**Search over share of In replaced by Ga for a target lattice parameter c of Al2In3As4P (Cm)**

The aim was to find the share of In replaced by Ga at which the lattice parameter c of Al2In3As4P (Cm) reached 10.151 Å, within 0.020 Å. Each run was a PBE calculation in VASP. The settings open to the runs were limited to 0, 33.3, 66.7 and 100 %.

The search began at 100 %, which gave 9.857 Å. Because the first run had already used an extreme setting and its value was too low, the search could only move in one direction. The next run used 33.3 %, which gave 10.139 Å. Since this lay within the tolerance, the search was complete.